Shear strain between [1-100] and [0001] as a means of fixing the minimum direct gap of GeSnTeS (R3m)

Aim: to find the shear strain between [1-100] and [0001] at which the minimum direct gap of GeSnTeS (R3m) reaches 0.23 eV, within 0.01 eV. Method: rev-vdW-DF2 calculations in VASP. The available settings are limited to 0, +1.12, +2.25 and +3.38 %, and each run uses one of these.

Starting at +2.25 %, the calculation yields 0.27 eV. This is too high. As the direction is not yet known, a second run is made at +1.12 %, giving 0.31 eV. Estimate (straight line through the last two runs): about +3.4 %. Next run at +3.38 %, nearest available. Result: 0.23 eV. The value is within the tolerance, which ends the search after three runs.